Here the search runs over crystals, not settings: 11 crystals of 5 elements, each calculated in turn with revPBE in SIESTA 5.4.2, until one has an effective electron mass of 0.270 mₑ within 0.020 mₑ. The structures themselves were relaxed with PBEsol, not with the method used for the values.

We start from the band gap values of the candidates, which come from earlier calculations:

| candidate | band gap (eV) |
|---|---|
| HfTiSiGeO8 (Pm) | 1.8 |
| Rb2LuYMg8Sb8 (C2/m) | 0.3 |
| ScInSiGeO7 (P1) | 3.5 |
| ScAl4Ga2InO12 (P1) | 3.3 |
| Al2GaIn3As3P3 (Cm) | 1.3 |
| Zn2Pb2Te2SeS (P3m1) | 0.7 |
| SrLi2TaNbO7 (I4mm) | 1.6 |
| SrLi2TaNbO7 (P4/mmm) | 1.6 |
| KY3TeSeS3 (P-6) | 1.2 |
| Zn2Be2Te2SeS (P3m1) | 1.4 |
| Zn2Cd2Te2SeS (P3m1) | 1.0 |

Earlier results for crystals of 5 elements show that those with a larger band gap mostly have a larger effective electron mass. We use this to guide the choice.

Candidate one is SrLi2TaNbO7 (I4mm), and its effective electron mass is 0.430 mₑ. Too high. We pick a crystal with a smaller band gap, Zn2Cd2Te2SeS (1.0 eV), and get 0.120 mₑ. Draw a straight line through the last two results: it reaches the target at a band gap of about 1.3 eV. Among those left, Al2GaIn3As3P3 with 1.3 eV is nearest. Its result is 0.090 mₑ. This is a step in the wrong direction: Al2GaIn3As3P3 breaks the rule of thumb. More than band gap matters here, and we keep looking. Since the value is too low, the next candidate has a larger band gap: Zn2Be2Te2SeS with 1.4 eV, giving 0.277 mₑ. So this is the crystal we wanted, found after four runs.